## Searching crystals of space group Pmc2_1 for a target minimum direct gap

The minimum direct gap should be 1.85 eV, within 0.10 eV. Candidates: 13 crystals of space group Pmc2_1, calculated in turn with PBE in Quantum ESPRESSO 7.5. From earlier calculations, the volume per atom of each candidate is known:

```
candidate  volume per atom (Å³)
TaNbO5                     17.8
GaInAsP                    24.9
YGaN2                      14.7
Ga2AsP                     22.2
TaVO5                      16.0
PbSnS2                     26.5
InAlN2                     13.1
TaNbAu2S6                  22.2
MgZnO2                     12.2
CaF2                       14.7
TaNbCu2S6                  20.2
TaGaO4                     12.6
Cu2ICl                     23.8
```

The choice of candidates follows a trend seen earlier for crystals of space group Pmc2_1. Those with a larger volume per atom mostly have a smaller minimum direct gap.

1. First candidate: PbSnS2, minimum direct gap 1.15 eV.
2. To bring the value up, GaInAsP is chosen for its smaller volume per atom (24.9 Å³). Result: 0.31 eV.
3. The result for GaInAsP moved away from the target, against the rule of thumb. Volume per atom is not all that counts. The search continues. To bring the value up, TaNbCu2S6 is chosen for its smaller volume per atom (20.2 Å³). Result: 0.32 eV.
4. Too low, so a crystal with a smaller volume per atom is next: TaVO5 (volume per atom 16.0 Å³). It gives 1.80 eV.

This crystal matches the target within the tolerance, which ends the search after four runs.